Given 11 crystals that contain tungsten, we look for one whose density equals 9.87 g/cm³ within 0.30 g/cm³, calculating candidates one by one with PBE in the unnamed plane-wave code.

The table lists the known mean atomic mass of every candidate.

```
candidate	mean atomic mass (u)
Nb2W (P6_3/mmc)	123.22
WSe2 (Fm-3m)	113.93
Ca3W (I4/mmm)	76.02
Ti2W (Fmmm)	93.19
WF3 (C2/m)	60.21
RuWO4 (C2/m)	58.15
WC (Fmmm)	97.93
Ti2W3N5 (P-6m2)	71.73
NiPdIrWMo (Cm)	127.42
WSi2 (fluorite)	80.00
BaW3 (Cu3Au type)	172.21
```

In earlier results for crystals that contain tungsten, crystals with a higher mean atomic mass mostly have a higher density. This rule, which applies to crystals that contain tungsten, directs the search.

1. Start with RuWO4. The result is 8.70 g/cm³.
2. The result falls short of the target. We therefore choose Ca3W, whose mean atomic mass is higher (76.02 u), and obtain 4.50 g/cm³.
3. Contrary to the expected trend, Ca3W lies further from the target. The mean atomic mass alone does not decide the outcome, and we proceed. To bring the value up, NiPdIrWMo is chosen for its higher mean atomic mass of 127.42 u. It yields 14.43 g/cm³.
4. Linear estimate from the last two points: a mean atomic mass of about 103.82 u. The closest remaining candidate is WC, at 97.93 u, which gives 9.98 g/cm³.

This crystal is the one sought, and the search ends.